The goal is a net spin moment per atom of 2.405 μB, within 0.070 μB, and the candidates are 14 films with (001) faces. Calculations with LDA in FLEUR MaX-R8.1 are done for one candidate at a time. Before these calculations, the structures were relaxed with PBEsol. Previous calculations provide the density of states near the Fermi level for all candidates, summarised here.

| candidate | crystal structure | film | DOS within 0.2 eV of the Fermi level (states/eV per atom) |
|---|---|---|---|
| PrN(001) | rock salt | 5.0 Å | 5.19 |
| FeCoSnO3(001) | – | 13 Å, Sn at the surface | 0.64 |
| SmS(001) | rock salt | 5.7 Å | 4.92 |
| FeB(001) | Cmcm | 8.9 Å | 0.84 |
| Co2Ni3(001) | Immm | 18.4 Å | 1.28 |
| FeCo2(001) | I4/mmm | 21.3 Å | 1.32 |
| Fe3CoNi(001) | – | 13 Å, Co at the surface | 1.33 |
| Fe3Ni2(001) | Immm | 6.6 Å | 1.19 |
| Fe3NiPd(001) | – | 13 Å, Pd at the surface | 1.05 |
| Fe2CoO3(001) | – | 13 Å, Fe at the surface | 0.85 |
| HoN(001) | rock salt | 4.8 Å | 7.49 |
| MnAlGe(001) | P4/nmm | 17.5 Å | 0.69 |
| Ga2Fe5B3(001) | – | 7 Å, Ga at the surface | 0.75 |
| Fe3Co2(001) | I4/mmm | 7.0 Å | 1.44 |

Among films with (001) faces, a higher density of states near the Fermi level has mostly gone together with a larger net spin moment per atom in earlier results, and the search uses this to choose the next candidate.

The first candidate is FeCoSnO3(001), and its net spin moment per atom comes out at 1.131 μB. That is too low. A candidate with a higher density of states near the Fermi level is needed, so SmS(001) (4.92 states/eV per atom) comes next and gives 2.970 μB. Since the value is too high, the next choice is Fe3Co2(001), with a lower density of states near the Fermi level of 1.44 states/eV per atom. The result is 2.386 μB. This crystal meets the requirement, and the search ends here.